For Ti (hcp), we search for the biaxial strain in the (0001) plane that gives a minimum optical phonon frequency of 118.20 cm⁻¹, within 1.00 cm⁻¹. Each run uses spline MEAM in LAMMPS 22 Jul 2025. We pick the answer from -3.6, -2.4, -1.2 and 0 %, because those are the only settings we can run.

The first run, at -1.2 %, gives 132.75 cm⁻¹.

Since the value is too high and one point gives no direction, we add a run at 0 %, which yields 138.63 cm⁻¹.

Fitting a straight line to the last two runs puts the target near -4.2 %. We take -3.6 %, the closest setting, which yields 118.77 cm⁻¹.

That is close enough to the target of 118.20 cm⁻¹, and the search ends.